The task: find, among 14 films that contain aluminium, a crystal whose electron affinity is 4.2 eV within 0.1 eV. We run r2SCAN in GPAW, one candidate at a time. Before these calculations, the structures had been relaxed with PBEsol. Earlier calculations give the band gap of each candidate. The table below lists them.

| candidate | crystal structure | film | band gap (eV) |
|---|---|---|---|
| GaAlN2(11-20) | P3m1 | 7.9 Å | 2.661 |
| Al2TeC(11-20) | R3m | 7.2 Å | 1.099 |
| Al2Ga3AsP4(010) | Cm | 5.8 Å | 0.641 |
| Al8In2O15(0001) | – | 11 Å, In at the surface | 2.536 |
| AlGa3As2P2(010) | Cm | 9.8 Å | 1.137 |
| Al2AsP(11-20) | R3m | 5.9 Å | 0.543 |
| AlIn2SbAs2(010) | Imm2 | 8.7 Å | 0.959 |
| Al4Ga2Bi3Sb3(11-20) | – | 9 Å, Bi at the surface | 0.720 |
| AlAs(110) | – | 14 Å, As at the surface | 1.153 |
| Al5InAs6(010) | Cm | 12.2 Å | 1.292 |
| AlGa2P3(100) | I-4m2 | 5.8 Å | 0.676 |
| Al7Sb2As5(110) | – | 14 Å, Sb at the surface | 0.516 |
| Al2Ga4Sb3As3(11-20) | – | 8 Å, Sb at the surface | 0.737 |
| GaAlAs2(11-20) | R3m | 8.0 Å | 1.359 |

In earlier results for films that contain aluminium, the electron affinity was mostly smaller where the band gap was larger. This tells us which candidate to try next.

Starting with GaAlN2(11-20), we get 3.3 eV.

Since that is too low, we choose GaAlAs2(11-20), with a smaller band gap of 1.359 eV, and obtain 4.1 eV.

That is close enough to 4.2 eV. This crystal is the answer, and the search took two runs.